Control of lattice parameter c in GaIn4As5 (Imm2) by share of As replaced by Sb

At which share of As replaced by Sb does the lattice parameter c of GaIn4As5 (Imm2) come to 6.097 Å, within 0.020 Å? Calculations with SevenNet-0, performed in SevenNet 0.13.0, are used to answer this. Calculations are available only at the following settings: 0, 40, 60, 80 and 100 %.

The first run, at 40 %, gives 6.303 Å. This is above the target. As a single run does not show in which direction to move, a second run is made at 80 %. It gives 6.461 Å.

The step proved to be in the wrong direction. A run at 0 %, on the opposite side, yields 6.103 Å. This satisfies the tolerance, and the search is concluded.